Among 9 crystals that contain cadmium, the one with a maximum zone-centre phonon frequency without LO shift of 385.52 cm⁻¹, within 10.00 cm⁻¹, is sought. Candidates are calculated one after another with PBE+D3(BJ), using SIESTA 5.4.2. Values of volume per atom from earlier calculations are available for all candidates and are given below.

```
candidate          volume per atom (Å³)
CdZnS2 (P-4m2)                     22.5
CdHgTeSe (P3m1)                    32.2
CdHgTeSe (Pmm2)                    32.1
ZnCdO2 (Pmc2_1)                    14.2
Zn3CdO4 (P-43m)                    12.9
Na2Cd3Te4 (P-43m)                  33.0
ZnCdHgSe3 (P3m1)                   27.6
CdS (wurtzite)                     25.3
Cd2HgSeS2 (P3m1)                   26.7
```

Earlier results for crystals that contain cadmium show that a larger volume per atom mostly goes with a lower maximum zone-centre phonon frequency without LO shift. This tendency guided the choice of candidates. For the first candidate, CdHgTeSe (Pmm2), the maximum zone-centre phonon frequency without LO shift comes out as 180.70 cm⁻¹. To raise the result, a candidate with a smaller volume per atom is selected: CdZnS2 (22.5 Å³), giving 308.36 cm⁻¹. Since the result is too low, ZnCdO2 is chosen next for its smaller volume per atom of 14.2 Å³. Its calculated value is 541.87 cm⁻¹. Within the set of candidates, the search produced no match. According to the results and the rule governing the search, a volume per atom between 14.2 Å³ and 22.5 Å³ would be required. No untried candidate has a value in this interval. The result closest to it was 308.36 cm⁻¹, for CdZnS2.